Finding the pressure that gives GaAl3N4 (P-43m) the density we want

At which pressure does GaAl3N4 (P-43m) reach a density of 4.01 g/cm³, within 0.02 g/cm³? I worked this out with CHGNet 0.3.0 calculations in the chgnet package. For the setting itself, the options are limited to 0, 4, 8, 12 and 16 GPa.

The run at 8 GPa came first, with 4.09 g/cm³. With the current value too high, and given that pressure raises the density, the sensible next step was 0 GPa. It produced 3.93 g/cm³. A linear estimate from the last two runs gives about 4.0 GPa. Running at 4 GPa, the nearest setting available, gave 4.01 g/cm³. With that, the target of 4.01 g/cm³ is met within the tolerance, and the search is done.